The aim is to find, among 9 crystals that contain copper, a crystal whose shear modulus is 22 GPa within 2 GPa. We calculate one candidate after another, using SevenNet-l3i5 in SevenNet. The following table summarises what earlier calculations tell us about the volume per atom of each candidate.

| candidate | volume per atom (Å³) |
|---|---|
| AlCu2Pt (Cmmm) | 13.603 |
| Al4Co2NiCuRu4 (C2/m) | 12.721 |
| Ce2CuO4 (I4/mmm) | 13.456 |
| Ga2CuAgTe2SeS (P1) | 25.970 |
| GaCuSO (P3m1) | 15.251 |
| Co2CuPt (P2/m) | 12.504 |
| TiAlCuPt (P4mm) | 14.735 |
| Cu2SiO4 (I4_1/amd) | 11.089 |
| CoCu (WC type) | 11.428 |

To choose the next candidate, we rely on a trend seen in earlier results for crystals that contain copper: a larger volume per atom mostly comes with a lower shear modulus. Our first choice is Al4Co2NiCuRu4. Its shear modulus is 64 GPa. To bring the result down, we choose Ga2CuAgTe2SeS, whose volume per atom is larger at 25.970 Å³. The calculation gives 17 GPa. That is too low, so next comes a crystal with a smaller volume per atom: TiAlCuPt, whose volume per atom is 14.735 Å³. It gives 23 GPa. So this is the crystal in question, and no further candidates need to be checked.